## A search of crystals of space group P4/mmm for a specified maximum zone-centre phonon frequency without LO shift

The task was to identify which of 11 crystals of space group P4/mmm has a maximum zone-centre phonon frequency without LO shift of 192.0 cm⁻¹ within 20.0 cm⁻¹. The maximum zone-centre phonon frequency without LO shift was computed successively for individual candidates with PBEsol in Quantum ESPRESSO. The following table gives the mean nearest-neighbour distance of the candidates, taken from earlier calculations.

| candidate | mean nearest-neighbour distance (Å) |
|---|---|
| CsTlF2 | 2.86 |
| CoPt | 2.62 |
| TiTaC2 | 2.18 |
| YSc5N6 | 2.21 |
| Co3Cu | 2.44 |
| Hf2ZnSi | 2.82 |
| TiAgIr2 | 2.72 |
| AlCuPt2 | 2.63 |
| TaRh2Ir | 2.72 |
| NbNi2Rh | 2.60 |
| TiVC2 | 2.10 |

The choice of candidates was guided by earlier results for crystals of space group P4/mmm, in which a larger mean nearest-neighbour distance mostly goes with a lower maximum zone-centre phonon frequency without LO shift.

For CoPt, the first candidate, the calculation yields 224.7 cm⁻¹. As the result exceeds the target, we turned to a crystal with a larger mean nearest-neighbour distance, namely AlCuPt2 (2.63 Å), which yields 266.1 cm⁻¹. Contrary to the rule of thumb, the result for AlCuPt2 moved away from the target, indicating that the mean nearest-neighbour distance is not the only factor. To lower the result, we selected a crystal with a larger mean nearest-neighbour distance: TiAgIr2, at 2.72 Å. Its calculation yields 226.3 cm⁻¹. Fitting a straight line to the last two points, the target corresponds to a mean nearest-neighbour distance near 2.80 Å. Hf2ZnSi, at 2.82 Å, is the nearest candidate left and yields 281.0 cm⁻¹. The value for Hf2ZnSi departs further from the target, against the expected trend, so the mean nearest-neighbour distance evidently does not determine the outcome alone. With the value above the target, the search moved to CsTlF2, a crystal with a larger mean nearest-neighbour distance (2.86 Å), which gives 187.4 cm⁻¹. As this value matches the target within the tolerance, the search ends with this crystal, after five runs in total.